Using PBE in SIESTA 5.4.2, we calculate the degree of spin polarisation near the Fermi level of 12 crystals that contain zinc one by one until we find a degree of spin polarisation near the Fermi level of 21.2 % within 2.0 %. The crystal structures had been relaxed with PBEsol before these calculations.

For each candidate we already have the mean atomic mass, which is shown here.

```
candidate  structure  mean atomic mass (u)
ZnCoPb2O4     P4/mmm                    75
MnZn       CsCl type                    60
LaMnZn2       P4/mmm                    81
TaMn3Zn4        Cmmm                    76
Mn3Zn4Re      P4/mmm                    77
Mn2ZnAl       P4/mmm                    51
Mn2ZnNi       P4/mmm                    58
Mn3ZnO4         R-3m                    37
La2VZnO6      P4/mmm                    49
LaVZn2        P4/mmm                    80
ZnFeNi2         Pmmm                    60
Mn3Zn4W       P4/mmm                    76
```

Previous results for crystals that contain zinc indicate that the degree of spin polarisation near the Fermi level is mostly lower when the mean atomic mass is higher. That helps us choose among the candidates.

1. The first calculation, for La2VZnO6, gives 77.8 %.
2. The value exceeds the target, so LaMnZn2, with a higher mean atomic mass of 81 u, comes next and gives 14.1 %.
3. A straight line through the last two results puts the target at a mean atomic mass of about 77 u. Of the crystals left, Mn3Zn4Re comes nearest (77 u), and it gives 22.0 %.

The search ends here, since this is the crystal we wanted.